To see where the density of states near the Fermi level of Hf (hcp) comes to 1.246 states/eV per atom within 0.040 states/eV per atom, I varied the thickness of a film with (0001) faces and calculated each case with rSCAN in GPAW. All structures had been relaxed with r2SCAN first, and I used them as they were. The settings available to me are 7.5, 10, 12.5 and 15 Å, and nothing in between.

The first calculation was at 15 Å. It came out at 1.006 states/eV per atom. The value from my first run was too low, and that run had used the last setting available in that direction. That left one side only, so I tried 12.5 Å and got 1.082 states/eV per atom. Still not far enough, so I pushed on to 10 Å, which gave 1.229 states/eV per atom. That falls within the tolerance, so I did not need further runs. It took three runs in all.